A target ionisation energy among films that contain sulfur

Among 12 films that contain sulfur, we search for one whose ionisation energy is 6.71 eV within 0.05 eV. The candidates are calculated one by one with HISS, using the unnamed code. Before these calculations, the structures were relaxed with a different method, HSE06. From earlier calculations, the band gap of each candidate is already known. The values are listed below.

| candidate | crystal structure | film | band gap (eV) |
|---|---|---|---|
| Pb7Se2S5(100) | C2/m | 8.2 Å | 1.884 |
| BeAg2SnS4(100) | I-4 | 5.6 Å | 3.194 |
| AlAgHg2S4(100) | I-42m | 8.6 Å | 2.931 |
| Bi2SO2(001) | Pnnm | 7.6 Å | 2.762 |
| InAg2BS4(100) | I-4 | 8.3 Å | 2.607 |
| GaAg2BS4(100) | I-4 | 13.7 Å | 2.630 |
| ZnAlPS(11-20) | R3m | 9.6 Å | 2.873 |
| Cu2SiS3(110) | Cmc2_1 | 16.3 Å | 2.958 |
| BaTiS4(001) | C2/c | 8.3 Å | 2.742 |
| Ag2GeTeS2(010) | Imm2 | 17.8 Å | 1.460 |
| Sc2TeS2(010) | Immm | 7.6 Å | 2.399 |
| Zn2Cd2SeS3(11-20) | R3m | 8.0 Å | 3.223 |

For films that contain sulfur, earlier calculations show that the ionisation energy is mostly higher where the band gap is larger. We made use of this trend when choosing candidates.

Our first candidate, AlAgHg2S4(100), gives an ionisation energy of 7.33 eV.

The result is above the target. We therefore pick Sc2TeS2(010), whose band gap is smaller at 2.399 eV, and obtain 6.10 eV.

A linear estimate from the last two results gives a band gap of about 2.663 eV. The closest remaining candidate is GaAg2BS4(100), at 2.630 eV. It gives 6.68 eV.

That matches the target of 6.71 eV, and the search stops after three runs.